The question here is at which biaxial strain in the (10-10) plane the volume per atom of LaYSc2O6 (P-3m1) reaches 14.981 Å³, within 0.020 Å³. We answer it with MACE-MPA-0 calculations in MACE. Only the following settings are available for runs: 0, +1, +2 and +3 %.

Running at +1 % first, we obtain 14.683 Å³. Running +2 % next gives 14.826 Å³. This setting was chosen because the value was too low and stretching a crystal usually gives it more volume.

The last two results, joined by a straight line, point to about +3.1 %. Running at the nearest available setting, +3 %, gives 14.968 Å³. That is close enough to 14.981 Å³, and the search ends after three runs.